Among 9 crystals of four elements, which one has a band gap close to 1.57 eV? We accept anything within 0.20 eV. Each run is an HSE06 calculation in VASP. Before these calculations, the crystal structures had been relaxed. The method for that was r2SCAN.

We do know the mean atomic mass of every candidate. The table lists it:

| candidate | mean atomic mass (u) |
|---|---|
| SrZrPI (R3m) | 84.18 |
| La2MgTiO6 (P4/mmm) | 44.60 |
| ScTaPb2O6 (Amm2) | 73.63 |
| KGaSiO4 (P6_3) | 28.70 |
| Y3AgAs2Te2 (P-4m2) | 97.45 |
| HfPtSn2Se8 (C2/m) | 103.56 |
| Y6ScInN8 (P2/m) | 50.33 |
| Ba2H3NO6 (P-62m) | 32.31 |
| ZnCu2PbS4 (Ama2) | 65.99 |

Earlier results give us a hint for crystals of four elements. Those with a higher mean atomic mass mostly have a smaller band gap. We let this guide the choice.

1. First up is ZnCu2PbS4, which gives 0.00 eV.
2. Too low. We move to La2MgTiO6, whose mean atomic mass is lower at 44.60 u. That gives 3.37 eV.
3. Draw a straight line through the last two results. It puts the target at a mean atomic mass of about 56.02 u. Of the crystals left, Y6ScInN8 comes nearest, at 50.33 u. It gives 1.47 eV.

That is close enough to the target. This crystal is the one, and it took three runs to find.